## Finding the pressure that gives CaCO3 (R-3c) a wanted band gap

We want to find the pressure at which CaCO3 (R-3c) attains a band gap of 7.159 eV, to within 0.006 eV. This is done with a series of calculations using HSE06 in VASP 6.6.1. It should be kept in mind that the geometries come from a prior relaxation with r2SCAN. The calculations, however, can only be carried out at 0, 2.5, 5 and 7.5 GPa, and at no other settings.

The first run, at 0 GPa, gives 7.105 eV. The first run already used a setting at one end of the available range, and its value came out too low. Only settings on one side of it are therefore left to try, so the search moves on to 2.5 GPa, which gives 7.157 eV. Since this is within the tolerance, no further runs are needed, and the search ends after two runs.